# Selecting one of the crystals that contain oxygen by its elastic constant C44

Calculations with MACE-MPA-0+D3(BJ) in MACE 0.3.16 are run on 13 crystals that contain oxygen, one after the other, until one has an elastic constant C44 of 181 GPa within 4 GPa. The table below lists the formation energy of each candidate from earlier calculations.

```
candidate          formation energy (eV/atom)
Sr2HfGeO6 (Fm-3m)                      -3.106
Ba2BiSbO6 (Fm-3m)                      -2.293
Ti2AlCuO6 (R3)                         -2.733
Al4AsP3O16 (I-4)                       -2.653
HfZn2GeO6 (R3)                         -2.249
NaNbO3 (P4/mbm)                        -2.607
AlGaAg2O4 (R-3m)                       -1.771
CaZnO2 (R3m)                           -2.220
ZrHf3O8 (R-3m)                         -3.692
AlO (I4/mmm)                           -2.534
ZrZnO3 (R3c)                           -2.698
MgSc2SnO6 (P-6m2)                      -2.837
CaPbO3 (R-3)                           -2.026
```

Among crystals that contain oxygen, earlier results link a higher formation energy to a lower elastic constant C44 in most cases. We use this to choose.

First candidate: AlGaAg2O4. Result: 26 GPa. This is too low. A crystal with a lower formation energy is next: ZrHf3O8, with -3.692 eV/atom. It gives 181 GPa. That is within the tolerance, so this crystal is the one sought. The search took two runs.